Question: at which pressure does the lattice parameter b of La2MgTiO6 (P2_1/c) reach 5.5368 Å, within 0.0090 Å? We answer it with calculations using CHGNet 0.3.0 in the chgnet package. The available settings are 0, 3, 6, 9 and 12 GPa. There are no runs at any other setting.

First run, at 0 GPa: 5.6701 Å. We know that pressure usually shortens the lattice parameters. With the current value too high, that points to 3 GPa, and the run there gives 5.6238 Å. On a straight line through the last two results, the target sits at about 8.6 GPa. At 9 GPa, the nearest setting, we get 5.5313 Å. That meets the target of 5.5368 Å within the tolerance, which ends the search.